# Matching a target lattice parameter b in Al2GaB3N6 (Amm2) by varying the pressure

For Al2GaB3N6 (Amm2), the aim is a lattice parameter b of 2.8617 Å within 0.0004 Å. The pressure is varied, and each setting is calculated with LDA in CP2K. The available settings for this search are 0, 1, 2, 3 and 4 GPa, so the answer has to be taken from these alone.

Starting at 0 GPa, we obtain 2.8639 Å. With the value too high, the choice of the next setting follows from the fact that pressure usually shortens the lattice parameters. Accordingly, 1 GPa is tried next, and it yields 2.8615 Å. The search is therefore complete after two runs. For reference, interpolation between the runs gives about 0.92 GPa as the setting for exactly 2.8617 Å.